Using LDA in CP2K, we vary the strain along [1-100] under uniaxial stress for MoP (WC type) until its Fermi velocity comes to 6.56 ×10⁵ m/s, within 0.01 ×10⁵ m/s. We can run the calculations at -1.5, -0.75, 0, +0.75 and +1.5 %, and at no other settings.

The first run, at +1.5 %, gives 6.27 ×10⁵ m/s.

Starting from an extreme setting gave a value that is too low. That leaves settings on one side only, and the next run, with 0 %, gives 6.45 ×10⁵ m/s.

A straight line through the two latest results hits the target at about -0.92 %. The closest setting is -0.75 %, with a result of 6.51 ×10⁵ m/s.

A straight line through the last two runs reaches the target at about -1.38 %. The nearest available setting is -1.5 %, which gives 6.56 ×10⁵ m/s.

This is within the tolerance, so the search ends here.

The runs described above are listed here in the sequence in which they were done.

```json
[
  {"strain (%)": 1.5, "mean Fermi velocity (×10⁵ m/s)": 6.27},
  {"strain (%)": 0, "mean Fermi velocity (×10⁵ m/s)": 6.45},
  {"strain (%)": -0.75, "mean Fermi velocity (×10⁵ m/s)": 6.51},
  {"strain (%)": -1.5, "mean Fermi velocity (×10⁵ m/s)": 6.56}
]
```